We look for the pressure at which ZnIn2SnO6 (P-6m2) has a lattice parameter a of 3.5191 Å, within 0.0010 Å. All runs use PBEsol in the unnamed plane-wave code. The available settings are limited to 0, 1.5, 3 and 4.5 GPa.

We start at 4.5 GPa and obtain 3.4957 Å. So far the result is too low, and pressure usually shortens the lattice parameters. The search therefore moves to 1.5 GPa, giving 3.5115 Å.

By a straight line through the last two points, the target lies near 0.1 GPa. At 0 GPa, the closest available, the result is 3.5197 Å. The result meets the target of 3.5191 Å within tolerance, and the search is complete.